Search over pressure for NaF (rock salt). Target mean nearest-neighbour distance: 2.290 Å within 0.003 Å. Each run is a PET-OMAD-S+D3(BJ) calculation in UPET. The available settings are 0, 1.5, 3 and 4.5 GPa. No others can be run.

Run 1, at 3 GPa: 2.251 Å. Current value: too low. Since pressure usually brings the atoms closer together, the search moves toward 1.5 GPa. The run at 1.5 GPa gives 2.269 Å. By a straight line through the last two results, the target lies near −0.2 GPa. 0 GPa is the closest setting available. It yields 2.289 Å. The target was 2.290 Å. This result is within the tolerance. No further runs are needed.